## Selecting from crystals with the cubic perovskite structure by band gap

The search covers 12 crystals with the cubic perovskite structure. Sought: a band gap of 7.497 eV within 0.400 eV, calculated with G0W0@PBE in ABINIT, one candidate per run. Structures: relaxed with PBEsol before these calculations.

Each candidate's mean atomic mass is already available:

```
candidate  mean atomic mass (u)
CsSrH3                     44.7
RbMgF3                     33.4
SrHfS3                     72.5
TlPbBr3                   130.3
TaAgO3                     67.4
CaTiO3                     27.2
KNbO3                      36.0
RbCdF3                     51.0
KZnF3                      32.3
CaHfO3                     53.3
CsGeCl3                    62.4
CsCaF3                     46.0
```

The choice of candidate relies on earlier results for crystals with the cubic perovskite structure, in which a higher mean atomic mass mostly came with a smaller band gap.

First run on RbCdF3: 6.199 eV.

A lower mean atomic mass should raise the result. Candidate KNbO3 (36.0 u) gives 2.366 eV.

The result for KNbO3 moved away from the target, against the rule of thumb. The mean atomic mass is not all that counts. Since the value is below the target, KZnF3 follows, with its lower mean atomic mass of 32.3 u. It gives 7.245 eV.

This crystal meets the target within tolerance, found after three runs. End of search.